There are 8 crystals of space group R-3m that contain tin to choose from. We want one with a density of states near the Fermi level of 1.21 states/eV per atom, give or take 0.03 states/eV per atom. We calculate one candidate at a time with PBEsol in SIESTA. The crystal structures were relaxed with PBE before these calculations.

The following table lists the mean atomic mass of the candidates, which is already known.

\begin{tabular}{lr}
\hline
candidate & mean atomic mass (u) \\
\hline
Mn2CdFe4Sn & 70.55 \\
Pd3GeSn2 & 104.88 \\
Co3Pd3Sn2 & 91.68 \\
Ag3Pd3Sn2 & 110.04 \\
Ni4CuAgSn2 & 80.45 \\
AgAuPdSn & 132.49 \\
Cu3Pd3Sn2 & 93.41 \\
Au3Pd3Sn2 & 143.45 \\
\hline
\end{tabular}

For crystals of space group R-3m that contain tin, earlier results show that the mean atomic mass and the density of states near the Fermi level mostly move in opposite ways. So a higher mean atomic mass points to a lower density of states near the Fermi level. I chose candidates with this in mind.

The search begins with Au3Pd3Sn2. Its density of states near the Fermi level is 0.40 states/eV per atom. The result is below the target. The next candidate should have a lower mean atomic mass. We choose Co3Pd3Sn2, at 91.68 u. It gives 1.20 states/eV per atom. That matches the target of 1.21 states/eV per atom within the tolerance. The search ends with this crystal.